Our target is a bulk modulus of 51 GPa, within 9 GPa, among 12 crystals of four elements. Candidates are calculated one at a time with MACE-MPA-0 in MACE 0.3.16.

The following table collects the volume per atom for each candidate, as obtained in earlier calculations.

| candidate | structure | volume per atom (Å³) |
|---|---|---|
| EuZrSO2 | P4/mmm | 18.0 |
| BaSc2Si2O8 | P-3c1 | 17.1 |
| TaIr2MoSi2 | Pmn2_1 | 14.4 |
| MgSnPbSe3 | P3m1 | 26.3 |
| ZrHfCo4Si4 | C2/m | 13.5 |
| SrGaBO4 | Pnma | 12.1 |
| Ga2In2Sb3As | R3m | 31.3 |
| GaB5Sb5As | Cm | 19.3 |
| Ta2WMoC4 | Pmm2 | 10.8 |
| Al2Ga2AsN3 | R3m | 13.4 |
| Al4CoNi3Si4 | P2_1/m | 14.1 |
| BaCaNb2O6 | P4/mmm | 13.7 |

Earlier results for crystals of four elements show that those with a larger volume per atom mostly have a lower bulk modulus, and we use this to guide the choice among them.

For Al2Ga2AsN3, the first candidate, we obtain 131 GPa.

This is too high, so we turn to a crystal with a larger volume per atom: EuZrSO2, whose volume per atom is 18.0 Å³. It gives 83 GPa.

From a linear estimate based on the last two results, the target corresponds to a volume per atom near 21.1 Å³. The closest remaining candidate is GaB5Sb5As (19.3 Å³), which yields 99 GPa.

Contrary to the rule of thumb, GaB5Sb5As takes us further from the target. The volume per atom evidently does not decide everything, and the search goes on. Since the value is too high, the next candidate should have a larger volume per atom. We chose MgSnPbSe3, with 26.3 Å³, and found 50 GPa.

The result falls within the tolerance, so this is the crystal the search was after.